### Finding the share of Na replaced by K that gives Na2S (antifluorite) a target bulk modulus

The bulk modulus of Na2S (antifluorite) depends on the share of Na replaced by K, and PET-OMAD-S runs in UPET are used to find where it reaches 28 GPa, within 1 GPa. Only the settings 0, 62.5, 87.5 and 100 % are supported for runs.

The search starts at 100 %, where the result is 19 GPa. Only settings on one side of the first run remain, since that run sat at the end of the range and fell below the target. Running 62.5 % gives 23 GPa. From the last two runs, a linear estimate places the target at about 16 %. At 0 %, the nearest setting available, the result is 28 GPa. At 0 % the value is 28 GPa, which meets the target. The search ends after three runs.